To find the pressure that brings the lattice parameter a of TiAl2CoNi2 (Amm2) to 4.073 Å (within 0.004 Å), I ran a series of PET-OMat-S calculations with UPET. Only the following settings are available for the runs: 0, 4, 8 and 12 GPa.

At 0 GPa the result is 4.096 Å. At this point the result is too high. The physics helps here: pressure usually shortens the lattice parameters. So 8 GPa is the sensible next step, and it returns 4.048 Å. Fitting a straight line to the last two runs suggests 3.8 GPa. The closest setting on offer is 4 GPa, and the result is 4.071 Å. The result is within the tolerance around the target, which ends the search after three runs.